Searching crystals that contain lithium for a wanted effective electron mass

The task here is to pick out, from 12 crystals that contain lithium, one with an effective electron mass of 0.341 mₑ to within 0.010 mₑ. The effective electron mass is calculated one crystal after another, using r2SCAN+D3(BJ) in GPAW. Earlier calculations give the band gap of every candidate, listed below.

| candidate | band gap (eV) |
|---|---|
| Li2O (antifluorite) | 5.8 |
| Li2Te (antifluorite) | 2.9 |
| Li2Se (antifluorite) | 3.5 |
| Li2S (antifluorite) | 3.9 |
| Li3P (P6/mmm) | 1.3 |
| LiBe2BO3F2 (R32) | 7.4 |
| LiBiSCl2 (Cmcm) | 2.7 |
| Li3N (P6/mmm) | 1.5 |
| BaLi2S2 (P-3m1) | 3.1 |
| Li4Al3GaC4 (P-43m) | 1.4 |
| KLiTe (P4/nmm) | 3.2 |
| LiAlO2 (R-3m) | 7.5 |

For crystals that contain lithium, previous results show the effective electron mass is mostly larger where the band gap is larger. We use this to pick the next candidate.

I started with LiAlO2, which gives an effective electron mass of 0.525 mₑ. That's too high, so next is a crystal with a smaller band gap: Li2S, at 3.9 eV. It gives 0.394 mₑ. A straight line through the last two results puts the target at a band gap of about 2.4 eV. Among the remaining candidates, LiBiSCl2 comes nearest, at 2.7 eV. It gives 0.413 mₑ. With LiBiSCl2, the result moved off target despite its band gap. The search goes on. As the last value lies above the target, Li4Al3GaC4, with a smaller band gap of 1.4 eV, follows. It yields 0.317 mₑ. The last two results, joined by a straight line, point to a band gap of about 1.7 eV. Among the candidates left, Li3N is nearest, with 1.5 eV, and gives 0.340 mₑ. That matches the target of 0.341 mₑ, and the search is done after five runs.